In this part we want to find the share of O replaced by Se at which the volume per atom of PdO (P4_2/mmc) reaches 14.0 Å³, within 0.5 Å³. To answer this we ran calculations with LDA in SIESTA. The runs were limited to 0, 25, 50, 75 and 100 %, so no other settings were available to us.

The first run, at 50 %, gives 15.9 Å³. This is higher than we want, and we need a second point to see which way to go. At 0 % we get 12.0 Å³.

A linear estimate based on the last two runs gives about 26 %. We ran 25 %, as close to that as possible, and obtained 14.0 Å³. This meets the target of 14.0 Å³ within the tolerance, which ends the search.

Here are all of the runs from this section, listed in the order they were carried out.

```
share replaced (%)  volume per atom (Å³)
50                                  15.9
0                                   12.0
25                                  14.0
```